Selecting from films that contain silver by work function

To find a work function of 4.83 eV within 0.06 eV among 12 films that contain silver, candidates are calculated one at a time with LDA in CP2K 2026.2. Earlier calculations give the following values of mean nearest-neighbour distance for the candidates.

```
candidate	crystal structure	film	mean nearest-neighbour distance (Å)
CaMgAg6(100)	–	8 Å, Ca at the surface	2.82
CuAg2Sn(100)	Pmn2_1	6.9 Å	2.76
Al3Ag2(001)	–	10 Å, Ag at the surface	2.72
Ag3NO3(010)	–	9 Å, N at the surface	2.00
Ag3CO3(010)	–	9 Å, C at the surface	1.78
Zn3Ag2(10-10)	–	12 Å, Ag at the surface	2.61
Ag3O4(010)	–	9 Å, O at the surface	2.00
Ag3Sn(100)	Pmmn	7.2 Å	2.89
Ag2Sn(111)	–	8 Å, Ag at the surface	2.83
TiAg(110)	P4/nmm	6.1 Å	2.75
MgAg3(100)	–	8 Å, Mg at the surface	2.82
MgZnAg6(100)	–	8 Å, Zn at the surface	2.75
```

Earlier results for films that contain silver show that those with a larger mean nearest-neighbour distance mostly have a smaller work function, which guides the choice.

Ag3O4(010) comes first and gives 6.51 eV. This is too high, so a crystal with a larger mean nearest-neighbour distance follows: Ag3Sn(100) (2.89 Å), which gives 4.83 eV. It is thus the crystal sought, identified after two runs.